# Dependence of the density of VPb2SbO6 (Amm2) on biaxial strain in the (100) plane

Using PBE in the unnamed code, we search for the biaxial strain in the (100) plane at which VPb2SbO6 (Amm2) has a density of 5.71 g/cm³, to within 0.01 g/cm³. Calculations are available only at 0, +0.75, +1.5 and +2.25 %.

The calculation at +0.75 %, the starting point, gives 5.78 g/cm³. It is known that stretching a crystal usually lowers its density. As the result was too high, the search moved to +1.5 % and obtained 5.71 g/cm³. The target of 5.71 g/cm³ is thus met within the tolerance, and the search stops here.